### Searching among crystals of space group Pm for a prescribed effective electron mass

Which of 9 crystals of space group Pm has an effective electron mass of 0.7 mₑ, within 0.1 mₑ? Calculations with SCAN in VASP answer this, one candidate at a time. The geometries on which these values rest were obtained earlier by relaxation with PBEsol. Earlier calculations provide the band gap for every candidate, as collected below.

```
candidate   band gap (eV)
Hf2SiGeO8            3.14
HfTi3O8              3.40
Al3InN4              2.56
TiSn2Pb3O9           2.31
SiGePb2O8            0.39
Ga3InN4              1.28
Al2In4SbP5           0.60
TaNbVSbO10           1.54
Zn4TeSe2S            1.28
```

In earlier results for crystals of space group Pm, the band gap and the effective electron mass have mostly risen together, so that a larger band gap points to a larger effective electron mass. This serves as a guide for the search. For the first candidate, Zn4TeSe2S, the effective electron mass is found to be 0.2 mₑ. As the last result is too low, we move to Al3InN4, whose band gap is larger at 2.56 eV, and obtain 0.3 mₑ. To raise the result, a crystal with a larger band gap is chosen, namely HfTi3O8 at 3.40 eV, and it yields 1.7 mₑ. A linear estimate through the last two points gives a band gap of about 2.80 eV for the target. The remaining candidate closest to this is Hf2SiGeO8, with 3.14 eV, and the calculation gives 0.5 mₑ. With the value of 0.5 mₑ for Hf2SiGeO8 as the nearest result, the search has reached its end. What has been computed so far, read together with the rule that shaped the search, requires a band gap between 3.14 eV and 3.40 eV. Among the candidates still untried, none has a band gap in that range.